We search for the biaxial strain in its plane that brings the film height of Mo4TeSeS6 (single layer) to 3.51 Å, with a tolerance of 0.01 Å. Each run uses PET-MAD-S 1.6 in UPET. Only the settings -1.5, 0, +1.5 and +3 % are available for runs.

At 0 %, the first calculation yields 3.47 Å. Too low, but a single point does not tell the direction. The second run, at -1.5 %, gives 3.51 Å. The value is close enough to the target, so the search ends after two runs.